Question: at which strain along [0001] under uniaxial stress does the density of MoN (P6_3/mmc) reach 8.90 g/cm³, within 0.01 g/cm³? We answer it with calculations using SevenNet-0 in SevenNet. The available settings are 0, +0.8, +1.6 and +2.4 %. There are no runs at any other setting.

The first calculation, at +1.6 %, yields 8.87 g/cm³. Current value: too low. The physics says that stretching a crystal usually lowers its density, so the next setting is 0 %, and it yields 8.93 g/cm³. On a straight line through the last two results, the target sits at about +0.80 %. At +0.8 %, the nearest setting, we get 8.90 g/cm³. At +0.8 % the result is 8.90 g/cm³, within the tolerance. Done after three runs.